This search aimed to find the biaxial strain in the (0001) plane that brings the density of GaN (wurtzite) to 5.960 g/cm³, within 0.020 g/cm³. All runs used Stillinger-Weber in LAMMPS. Runs were only possible at -2, -1, 0, +1 and +2 %.

At -2 %, the first calculation gave 6.219 g/cm³. Because stretching a crystal usually lowers its density and the last result was too high, the next setting followed directly: -1 %. Its run gave 6.136 g/cm³.

Following a straight line through the last two points, the target should be reached near +1.1 %. We used +1 %, the nearest available setting, and obtained 5.974 g/cm³. This was close enough to 5.960 g/cm³, which ended the search after three runs.